We determine the biaxial strain in the (110) plane at which the volume per atom of CaLi2ZrAs4 (P4mm) reaches 19.30 Å³ within 0.03 Å³, using r2SCAN calculations in VASP. Calculations are available only at the following settings: -0.75, 0, +0.75 and +1.5 %.

Starting at 0 %, the calculation returns 19.08 Å³.
The current value is too low. Since stretching a crystal usually gives it more volume, the next run uses +1.5 % and gives 19.49 Å³.
The linear estimate is +0.80 %. The nearest setting, +0.75 %, is calculated next and gives 19.28 Å³.
With this result inside the tolerance, the search concludes after three runs.